**Matching a wanted change in volume per atom among point defects in crystals that contain cadmium**

Our task is to find, among 12 point defects in crystals that contain cadmium, a crystal whose change in volume per atom is 2.892 %, within 0.200 %. Each candidate is calculated in turn with r2SCAN, using the unnamed plane-wave code.

Earlier calculations have already provided the distance to the site's neighbours for all candidates. They are collected in the following table.

| candidate | crystal structure | defect | mean distance to neighbours (Å) |
|---|---|---|---|
| CdAs2 | I4_122 | Ir-doped, cell of 24 atoms | 2.43 |
| BeCd5Se3S3 | P3m1 | P-doped, cell of 48 atoms | 2.50 |
| CdSnO3 | Pnma | Ge-doped, cell of 40 atoms | 1.94 |
| CdAg2SiS4 | Pmn2_1 | Ge-doped, cell of 32 atoms | 2.23 |
| In2CdO4 | spinel | Zn-doped, cell of 56 atoms | 2.10 |
| CdHg4Te5 | I-4m2 | Bi-doped, cell of 30 atoms | 3.05 |
| In2CdTe4 | I-4 | Sb-doped, cell of 35 atoms | 3.01 |
| Cd2Hg3Te3Se2 | Cm | P-doped, cell of 30 atoms | 2.50 |
| Mg2CdHgTe4 | P3m1 | Ga-doped, cell of 32 atoms | 2.75 |
| Mg2ZnCd2S5 | Imm2 | As-doped, cell of 30 atoms | 2.60 |
| CdSe | wurtzite | 12.5% Zn | 2.49 |
| Zn2Cd2HgS5 | R3m | Ag-doped, cell of 40 atoms | 2.53 |

A useful guide comes from earlier results for point defects in crystals that contain cadmium. Those with a larger distance to the site's neighbours mostly have a larger change in volume per atom, so we pick candidates with this in mind.

First we calculate Sb-doped In2CdTe4 and find 1.208 %.

The value lies below the target. Moving to a larger distance to the site's neighbours, we calculate Bi-doped CdHg4Te5, whose distance to the site's neighbours is 3.05 Å, and get 2.809 %.

That is close enough to the target of 2.892 %, so this crystal is our answer.